Using UPET 0.3.1 and PET-MAD-S 1.6, the maximum zone-centre phonon frequency without LO shift is calculated for candidates from a set of 15 crystals of space group I4mm, one at a time, until a value within 30.00 cm⁻¹ of 281.43 cm⁻¹ is found.

The candidates and their volume per atom, as obtained in earlier calculations:

```
candidate  volume per atom (Å³)
HfWO5                     19.09
ZrWO5                     19.37
ScIrSi3                   16.07
In5Sn7                    29.50
HfTiNbN3                  10.81
TaSbO5                    18.30
LaAl3Cu                   19.54
Ca4BiPO                   24.30
YSc2Al2N5                 11.22
HfWS5                     34.07
SrAgSi3                   19.72
HfMoSe5                   40.35
HfWSe5                    39.56
BePb4Se4S                 27.78
BaPtSi3                   19.73
```

Selection rule, valid for crystals of space group I4mm: a larger volume per atom mostly indicates a lower maximum zone-centre phonon frequency without LO shift, according to earlier results.

1. Candidate 1: Ca4BiPO. Calculated maximum zone-centre phonon frequency without LO shift: 385.28 cm⁻¹.
2. Since the value exceeds the target, the search moves to a larger volume per atom. BePb4Se4S, at 27.78 Å³, gives 615.48 cm⁻¹.
3. The value for BePb4Se4S deviates from the trend expected from its volume per atom. Factors other than volume per atom evidently contribute. The search goes on. To lower the result, HfWSe5 is chosen, whose volume per atom is larger (39.56 Å³). Its value is 313.23 cm⁻¹.
4. To lower the result, HfMoSe5 is chosen, whose volume per atom is larger (40.35 Å³). Its value is 291.95 cm⁻¹.

The search is complete: the crystal sought has been identified after four runs.